Out of 12 crystals of three elements, which one has a Debye temperature of 617.1 K within 10.0 K? Candidates are calculated one at a time with HSE06 in the unnamed plane-wave code to answer this. Each candidate comes with a known mean atomic mass, listed here.

```
candidate              mean atomic mass (u)
TaNbAl6 (P4/nmm)                       54.5
InNiSn (half-Heusler)                  97.4
Cd5PbS6 (C2/m)                         80.1
W2SiGe3 (Amm2)                        102.3
TiMoN (Imma)                           52.6
Y3Mg2Al (P-3m1)                        57.1
NbVN2 (P3m1)                           43.0
BaAsF (Cmcm)                           77.1
GaIn4N5 (R-3m)                         59.9
Al3Co4Si (R3)                          43.1
AlGaSe5 (I-4)                          70.2
V6CN2 (P-31m)                          38.4
```

For crystals of three elements, earlier results show that the Debye temperature is mostly lower where the mean atomic mass is higher, so the search follows that trend.

For the first candidate, TiMoN, the calculated Debye temperature is 549.6 K. As the result lies below the target, the search continues with Al3Co4Si, where the mean atomic mass is lower at 43.1 u, and obtains 623.1 K. Since this meets the target value 617.1 K, the search is finished.